We search 11 crystals that contain scandium for an effective hole mass of 2.459 mₑ, with a tolerance of 0.080 mₑ. Candidates are calculated one by one using AM05 in SIESTA. The table below lists the minimum direct gap of each candidate from earlier calculations.

\begin{tabular}{lr}
\hline
candidate & minimum direct gap (eV) \\
\hline
ScAl2In3N6 (P31m) & 1.39 \\
Y2Sc2InN5 (R3m) & 1.14 \\
ScGaO3 (R3c) & 3.79 \\
Sc2AlInN4 (Cm) & 1.55 \\
YScTa2O8 (P2) & 4.18 \\
ScAuO2 (P6\_3/mmc) & 2.13 \\
ScAlBi2O6 (P-6m2) & 1.55 \\
Y2ScAlO6 (P-6m2) & 3.15 \\
LaScNb2O8 (I-4) & 3.45 \\
Sc2AlGaN4 (I-4) & 2.85 \\
ScAgO2 (P6\_3/mmc) & 2.59 \\
\hline
\end{tabular}

Within crystals that contain scandium, earlier results show that the effective hole mass is mostly larger when the minimum direct gap is larger. Candidates are chosen with this in mind.

The search begins with Y2ScAlO6, which gives 1.345 mₑ. This is too low, so the next candidate has a larger minimum direct gap: YScTa2O8, with 4.18 eV. It gives 2.432 mₑ. This is the crystal the search was looking for.